Target: a volume per atom of 9.7 Å³ for SiC (P6_3mc), within 0.1 Å³, set by biaxial strain in the (0001) plane. Runs use PET-OMAD-S in UPET. Calculations are available only at -3.6, -2.4, -1.2 and 0 %.

Starting at 0 % gives 10.4 Å³. The value so far is too high. Since stretching a crystal usually gives it more volume, the next setting is -1.2 %, which gives 10.1 Å³. A straight line through the last two runs reaches the target at about -2.8 %. The nearest available setting, -2.4 %, gives 9.9 Å³. By a straight line through the last two results, the target lies at about -3.6 %. Run at the nearest setting, -3.6 %: 9.7 Å³. This meets the target within the tolerance, and no further runs are needed.